A crystal with the wanted band gap among films that contain oxygen

The task here is to pick out, from 13 films that contain oxygen, one with a band gap of 1.65 eV to within 0.10 eV. The band gap is calculated one crystal after another, using r2SCAN in the unnamed code.

The table lists the mean nearest-neighbour distance of each candidate, known from previous calculations.

| candidate | crystal structure | film | mean nearest-neighbour distance (Å) |
|---|---|---|---|
| Cu2O(311) | Pn-3m | 3.8 Å | 1.89 |
| Ti2O3(0001) | R-3c | 11.5 Å | 1.96 |
| Zn2CuAs2O8(001) | P-1 | 6.3 Å | 1.74 |
| NaNbO3(11-20) | R3c | 11.0 Å | 1.96 |
| Li2PdO2(010) | Immm | 7.6 Å | 1.92 |
| WSnO4(110) | I4_1md | 4.8 Å | 1.83 |
| CaRuO3(100) | Pnma | 8.3 Å | 2.00 |
| CaVO3(100) | Pnma | 8.0 Å | 1.93 |
| Ba3IrSeO5(010) | – | 12 Å, Se at the surface | 2.19 |
| Hf2SeO3(110) | – | 11 Å, Se at the surface | 2.12 |
| Li3SbO4(100) | I4/mmm | 10.4 Å | 1.97 |
| Ga2O3(001) | C2/m | 22.6 Å | 1.85 |
| LaInO(100) | P4/nmm | 6.1 Å | 2.54 |

The choice leans on earlier results for films that contain oxygen, where a larger mean nearest-neighbour distance has mostly meant a smaller band gap.

First candidate: Ti2O3(0001). Its band gap comes out at 0.00 eV. The result is below the target, so the next candidate should have a smaller mean nearest-neighbour distance. Zn2CuAs2O8(001) has 1.74 Å and comes out at 1.68 eV. That matches the target of 1.65 eV, and the search is done after two runs.